At what biaxial strain in the (10-10) plane does ScTlS2 (P6_3/mmc) have a density of 5.54 g/cm³, within 0.01 g/cm³? This is determined by calculation, using r2SCAN in the unnamed code. Runs are limited to -2, -1, 0, +1 and +2 %, and no intermediate settings are available.

A first calculation at 0 % yields 5.61 g/cm³.

Because stretching a crystal usually lowers its density, a value that is too high points towards +2 %. That setting is run next and yields 5.46 g/cm³.

The last two runs, joined by a straight line, point to about +0.9 %. The run at +1 %, the nearest available, gives 5.53 g/cm³.

The result is within tolerance of the target of 5.54 g/cm³, and the search closes here.